The formation energy of crystals that contain indium: selecting a candidate with a desired value

To find a crystal with a formation energy of -1.25 eV/atom, within 0.04 eV/atom, among 8 crystals that contain indium, the candidates are calculated successively with LDA in CP2K 2026.2.

Previous calculations supply the following values of the mean nearest-neighbour distance for the candidates.

```
candidate	structure	mean nearest-neighbour distance (Å)
YAl2Ga2InN6	C2	1.96
AlIn3SbAsP2	Cm	2.49
Ga2In6Te6SeS	P1	2.86
Al2InSbAs2	Imm2	2.50
Ga2In4Sb3As3	C2	2.56
Ti4AlInN2	P-6m2	2.25
GaIn2As3	Imm2	2.50
Al4InBN6	P3m1	1.81
```

Earlier results for crystals that contain indium show that those with a larger mean nearest-neighbour distance mostly have a higher formation energy, and this guides the choice of candidates.

1. The first candidate is AlIn3SbAsP2, for which the formation energy comes out as -0.22 eV/atom.
2. Being too high, this value points to a crystal with a smaller mean nearest-neighbour distance. Al4InBN6, with 1.81 Å, is calculated next and gives -1.22 eV/atom.

The calculation for Al4InBN6 gives -1.22 eV/atom, which meets the target after two runs.